The task is to find, among 12 crystals of space group P-4m2 that contain antimony, a crystal whose density is 9.065 g/cm³ within 0.200 g/cm³. I run PET-OMat-S in UPET for one candidate after another. For each candidate I already have the mean atomic mass, shown in the table below.

| candidate | mean atomic mass (u) |
|---|---|
| GaAu2Sn2Sb | 137.14 |
| Ta2AgSb3 | 139.17 |
| Ga2In4Sb3As3 | 99.06 |
| LiNd2AgSb4 | 111.29 |
| Hf2AgSb3 | 138.36 |
| ErYNi2Sb2 | 102.85 |
| Ca2Pb3Sb3 | 133.38 |
| In6Sb5N | 109.31 |
| La2CuRuSb4 | 116.18 |
| La2InNiSb4 | 117.30 |
| Al3Sb2As | 66.56 |
| Mg2Cu2SnSb | 69.36 |

I choose the candidates using a trend from earlier results: among crystals of space group P-4m2 that contain antimony, the density is mostly higher where the mean atomic mass is higher.

The first candidate is In6Sb5N, and its density comes out as 5.643 g/cm³. This is too low, so I take a crystal with a higher mean atomic mass next: Ta2AgSb3, whose mean atomic mass is 139.17 u. It gives 10.884 g/cm³. From a linear estimate through the last two results, I expect the target near a mean atomic mass of 128.81 u. The closest remaining candidate is Ca2Pb3Sb3, at 133.38 u. It yields 7.525 g/cm³. I draw a straight line through the last two points and read off a mean atomic mass of about 136.03 u. Among those left, GaAu2Sn2Sb (137.14 u) is nearest, and I get 9.142 g/cm³. This is the crystal I was after, which ends the search.